The question is at which strain along [001] under uniaxial stress the volume per atom of Ga3AlN4 (Cm) reaches 11.28 Å³, within 0.01 Å³. I answered it with PBEsol calculations in VASP. Runs are limited to -2.4, -1.2, 0, +1.2 and +2.4 %, and no other settings are available.

I started at −1.2 % and got 11.07 Å³. The current value is too low, and stretching a crystal usually gives it more volume. That makes +1.2 % the sensible next step. It gave 11.21 Å³. Drawing a straight line through the last two results puts the target at roughly +2.4 %. The closest available setting, +2.4 %, gives 11.28 Å³. That sits within the tolerance of the target, so no further runs are needed. Total: three runs.